This report tracks a search among 10 crystals with the half-Heusler structure for a shear modulus of 12.8 GPa within 2.0 GPa, using PET-OMat-S in UPET, one candidate per run. Known formation energy of the candidates, from earlier calculations:

| candidate | formation energy (eV/atom) |
|---|---|
| TaIrSn | -0.5031 |
| CuAgPt | 0.2418 |
| MgCuSb | -0.2640 |
| InNiSn | -0.1951 |
| MgZnSn | -0.0804 |
| VNiSi | -0.3560 |
| VIrSi | -0.6034 |
| MnPtAs | -0.2904 |
| MgAgSn | -0.1703 |
| CoSiGe | -0.2551 |

For crystals with the half-Heusler structure, earlier results link a higher formation energy mostly to a lower shear modulus. The next candidate is chosen accordingly.

We start with InNiSn. Its shear modulus comes out as 34.6 GPa. Too high. We move to a higher formation energy and take MgZnSn (-0.0804 eV/atom), which gives 13.8 GPa. This crystal fits the target within tolerance, so the search stops here.